## Search over strain along [111] under uniaxial stress for a target uniaxial stress of Li3Sb (Fm-3m)

Calculations with UPET 0.3.1 at the PET-MAD-S 1.6 level are used to find the strain along [111] under uniaxial stress at which Li3Sb (Fm-3m) has a uniaxial stress of −0.400 GPa ± 0.090 GPa. The data set contains runs at -1, -0.5, +0.5 and +1 % and at no other settings.

Starting value: 0.487 GPa at +0.5 %.
−0.5 % is chosen next. The value so far is too high, and more stretching needs more tensile stress. The run with −0.5 % gives −0.457 GPa.
That lies within the tolerance, so no further runs are made.